The volume per atom of Si3SnC4 (P3m1) is to be brought to 11.92 Å³, within 0.02 Å³, by choosing the biaxial strain in the (0001) plane. Calculations use PET-MAD-S 1.6 in UPET 0.3.1. Only the settings 0, +0.75, +1.5 and +2.25 % are available for calculation.

Starting at +1.5 %, the result is 12.06 Å³. The search has so far given a value that is too high. We used the fact that stretching a crystal usually gives it more volume to choose the next setting. That setting is 0 %. The result is 11.76 Å³. A linear estimate from the last two runs places the target near +0.80 %. The run at +0.75 %, the nearest available setting, gives 11.91 Å³. This is within the tolerance. The search is complete.